At which biaxial strain in the (11-20) plane does the mean nearest-neighbour distance of Y2ZnO4 (R3m) come to 2.108 Å, within 0.002 Å? We answer this with calculations using PBE in CP2K 2026.2. Only the settings -4.5, -3, -1.5 and 0 % were available for the calculations.

The first run, at 0 %, gives 2.122 Å. The value so far is too high. Since stretching a crystal usually moves its atoms apart, the next setting should lie on the side that corrects this, so we try -1.5 %, which gives 2.109 Å. Since the result now agrees with the target within the tolerance, no further runs are needed.